Finding the pressure at which ScGaS3 (P3m1) reaches a target volume per atom

Question: what pressure gives ScGaS3 (P3m1) a volume per atom of 20.519 Å³, within 0.030 Å³? The runs below use MACE-MPA-0+D3(BJ) as implemented in MACE 0.3.16. Available settings: 0, 0.5, 1 and 1.5 GPa. Calculations at other settings are not possible.

My first run is at 0 GPa. It gives 20.991 Å³.

The value so far is too high. Since pressure lowers the volume per atom, I moved to 1 GPa, which gives 20.538 Å³.

That is within the tolerance, so the search ends here.